The question is which strain along [100] under uniaxial stress gives CaGa2S4 (Cccm) a mean nearest-neighbour distance of 2.3723 Å, allowing 0.0007 Å. It is settled by PET-OMAD-S calculations in UPET. Of all possible settings, only -1.5, -0.75, 0, +0.75 and +1.5 % are covered by calculations.

The search begins at -1.5 %, with a result of 2.3624 Å. At this point the value is too low. From physics, stretching a crystal usually moves its atoms apart, so 0 % comes next, with a result of 2.3690 Å.

On a straight line through the previous two results the target falls at about +0.75 %. Running at +0.75 %, the nearest setting, gives 2.3727 Å. Here the result is close enough to 2.3723 Å to fall within the tolerance, which ends the search.

Listed in order of execution, the runs are as follows.

\begin{tabular}{lr}
\hline
strain (\%) & mean nearest-neighbour distance (Å) \\
\hline
-1.5 & 2.3624 \\
0 & 2.3690 \\
0.75 & 2.3727 \\
\hline
\end{tabular}